# Search for a target density among crystals of space group Immm

We search 9 crystals of space group Immm for a density of 5.048 g/cm³, within 0.100 g/cm³, calculating one candidate at a time with r2SCAN+D3(BJ) in the unnamed plane-wave code. The following table lists the mean atomic mass of each candidate, which is already available.

```
candidate  mean atomic mass (u)
BaSr3O8                      44
HfTi3O8                      38
TiGe2                        64
Hf3SnO8                      65
Sc2GaN3                      34
Mg3RuC4                      28
Ti3SnO8                      33
Sc2AlN3                      26
TiSi2                        35
```

The choice is guided by earlier results for crystals of space group Immm, in which a higher mean atomic mass mostly coincides with a higher density.

1. Starting with Hf3SnO8, the result is 8.732 g/cm³.
2. The result exceeds the target. The next candidate therefore has a lower mean atomic mass: Mg3RuC4 (28 u), which gives 4.213 g/cm³.
3. A linear estimate from the last two results places the target near a mean atomic mass of 35 u. The closest remaining candidate is TiSi2, at 35 u, with 4.220 g/cm³.
4. This is too low, so a crystal with a higher mean atomic mass is next: BaSr3O8, with a mean atomic mass of 44 u. It gives 5.052 g/cm³.

With a result inside the tolerance, this is the crystal sought, found after four runs.